Among 11 point defects in crystals that contain tellurium, we look for one with a change in volume per atom of 1.0 %, within 0.1 %. Each candidate is calculated in turn with r2SCAN+D4 in the unnamed plane-wave code.

The table lists the distance to the site's neighbours of every candidate, taken from earlier calculations.

```
candidate,crystal structure,defect,mean distance to neighbours (Å)
MgZn4Te2Se3,Cm,11.1% As,2.393
HgTe,zinc blende,12.5% As,2.569
Ga2TeSe2,I4_1md,"As-doped, cell of 30 atoms",2.441
Sb3Te2,R-3m,"I-doped, cell of 65 atoms",3.394
Zn5CdTe3Se3,P3m1,"Br-doped, cell of 36 atoms",2.742
Ga2Tl2TeSe3,R3m,8.33% Sb,2.618
Sr5TeSe4,I4/m,"As-doped, cell of 40 atoms",3.192
GaCuTe2,I-42d,"Cd-doped, cell of 40 atoms",2.778
ZnTe,zinc blende,12.5% Ga,2.743
MgZn6Te7,R3m,"Al-doped, cell of 42 atoms",2.681
GaInCuAgTe4,I-4,12.5% Hg,2.794
```

For point defects in crystals that contain tellurium, previous calculations show a trend: the distance to the site's neighbours and the change in volume per atom mostly rise together. A larger distance to the site's neighbours therefore suggests a larger change in volume per atom.

The calculation for Ga2Tl2TeSe3 with 8.33% Sb, the first candidate, gives −0.1 %. To raise the result, we choose GaInCuAgTe4 with 12.5% Hg, whose distance to the site's neighbours of 2.794 Å is larger. The calculation gives 0.5 %. Since the value falls short of the target, As-doped Sr5TeSe4 follows, with a larger distance to the site's neighbours of 3.192 Å. It yields 0.3 %. Against the rule of thumb, As-doped Sr5TeSe4 lies further from the target. Other factors than the distance to the site's neighbours play a part, and we go on. Since the value falls short of the target, I-doped Sb3Te2 follows, with a larger distance to the site's neighbours of 3.394 Å. It yields 0.9 %. This result lies within the tolerance, which identifies the crystal being searched for.